We have 11 crystals that contain strontium. We want one with a volume per atom of 22.300 Å³, give or take 0.400 Å³. Each candidate is calculated in turn, using PBEsol in SIESTA.

We already know the mean atomic mass for every candidate. Here it is:

| candidate | structure | mean atomic mass (u) |
|---|---|---|
| BaSrPb2O6 | P4/mmm | 74 |
| Sr2TiRuO6 | Fm-3m | 42 |
| Sr2Cu2SiGe | Pmm2 | 67 |
| Sr2ZrSnO6 | P4/m | 48 |
| SrZrAl8 | C2/m | 39 |
| SrCu2SnSe4 | Ama2 | 81 |
| SrMoO4 | I4_1/a | 41 |
| Sr5Sb2PO12 | P-1 | 45 |
| SrTiCu2Se4 | Ama2 | 72 |
| SrZnSi | P6_3/mmc | 60 |
| SrLi4N2 | I4_1/amd | 20 |

Among crystals that contain strontium, a higher mean atomic mass mostly goes with a larger volume per atom. This guides our choice. We start with SrCu2SnSe4. The result is 24.484 Å³. Since the value exceeds the target, the next candidate should have a lower mean atomic mass. This is SrTiCu2Se4, at 72 u, which yields 23.357 Å³. A linear estimate from the last two results points to a mean atomic mass near 64 u. The closest remaining candidate is Sr2Cu2SiGe, with 67 u. Its result is 22.398 Å³. We have found the crystal we were looking for. The search is over.